# Finding the share of Si replaced by Sn that gives GeSiC2 (P-4m2) the wanted density

Using the unnamed code with HSE06, I searched for the share of Si replaced by Sn at which the density of GeSiC2 (P-4m2) comes to 5.2 g/cm³, within 0.1 g/cm³. For this check, the available settings are 0, 25, 50, 75 and 100 %, so the answer has to come from one of those.

Starting point 50 %, result 5.7 g/cm³.

The value is above the target, but one run says nothing about the slope. A second run at 25 % gives 5.2 g/cm³. That meets the target of 5.2 g/cm³ within the tolerance. The search is finished.